Matching a target density of BaSrHf2O6 (P4/mmm) through adjustment of the biaxial strain in the (001) plane

Calculations with PBE in VASP are used to find the biaxial strain in the (001) plane at which the density of BaSrHf2O6 (P4/mmm) matches 7.789 g/cm³, with a tolerance of 0.010 g/cm³. Runs were possible at -0.8, 0, +0.8 and +1.6 % only, and the discussion below is confined to these settings.

The first calculation, at -0.8 %, gives 7.882 g/cm³. At +0.8 %, the calculation gives 7.692 g/cm³. This setting was selected because the preceding value was too high and because stretching a crystal usually lowers its density. From the last two runs, a linear estimate gives about -0.02 %. Of the available settings, 0 % lies closest, and it yields 7.787 g/cm³. The deviation from the target is within the tolerance. The search is accordingly complete after three runs.